The question is which biaxial strain in the (010) plane brings the density of FeCoNiPt (Pmmm) to 12.46 g/cm³, within 0.03 g/cm³. Calculations with PET-OMat-S in UPET answer it. The set of possible settings is limited to -2.4, -1.2, 0, +1.2 and +2.4 %.

The first run, at -2.4 %, gives 12.66 g/cm³.

The value so far is too high. It is known that stretching a crystal usually lowers its density. This points to -1.2 %. The run there gave 12.47 g/cm³. The value falls inside the tolerance. The search took two runs in all.